The aim is to find, among 16 crystals that contain phosphorus, a crystal whose mean nearest-neighbour distance is 2.4244 Å, to within 0.0200 Å. Candidates are calculated one after the other using PBEsol in VASP 6.6.1.

Below is the mean atomic mass of each candidate, known beforehand.

```
candidate          mean atomic mass (u)
Al3GaIn4P8 (P3m1)                  53.6
RbBa2PCl2 (P-6m2)                  77.0
Pt4SbP7 (R3)                       93.2
Fe2P (Pnma)                        47.6
Pd2Sb2PI (P2_1)                   102.4
MgBe3Ge4P8 (C2)                    36.9
Al2B2SbP3 (Fmm2)                   36.3
Al3GaSb2AsP (Pm)                   62.5
Cu3PS4 (Pm)                        43.7
Ga5AsP4 (R3m)                      54.7
GaInSbP (Cm)                       84.3
Al4AsPN2 (I-42m)                   30.2
AlSb2P3 (P-6m2)                    60.6
CdHgAs2P2 (C2)                     87.5
Mg6As3P (R-3m)                     40.2
TaNbPN (P1)                        79.7
```

As a guide, earlier results show that crystals that contain phosphorus with a higher mean atomic mass mostly have a larger mean nearest-neighbour distance.

The search starts with Al4AsPN2, which gives 2.0711 Å.

The value falls short, so the search turns to AlSb2P3, whose mean atomic mass is higher at 60.6 u. Its result is 2.5622 Å.

A straight line through the last two results puts the target at a mean atomic mass of about 52.1 u. Of the candidates left, Al3GaIn4P8 comes nearest, at 53.6 u, and gives 2.4133 Å.

So this is the crystal in question, and the search stops after three runs.